Using rev-vdW-DF2 in VASP 6.6.1, we vary the biaxial strain in the (0001) plane for CoH2O2 (P-3m1) until its volume per atom comes to 7.661 Å³, within 0.008 Å³. Only the settings -1.5, -1, -0.5 and 0 % are available for runs.

The search begins with a run at −1.5 %, which gives 7.597 Å³. The value so far is too low. Since stretching a crystal usually gives it more volume, the next run uses −1 %, which gives 7.637 Å³. A straight line through the last two runs reaches the target at about −0.70 %. The nearest available setting is −0.5 %, which gives 7.677 Å³. No setting meets the target of 7.661 Å³. The neighbouring settings −1 % and −0.5 % give results on either side of it, but neither falls within the tolerance. The closer one is −0.5 %, with 7.677 Å³. A straight line between the two results reaches the target at about −0.70 %.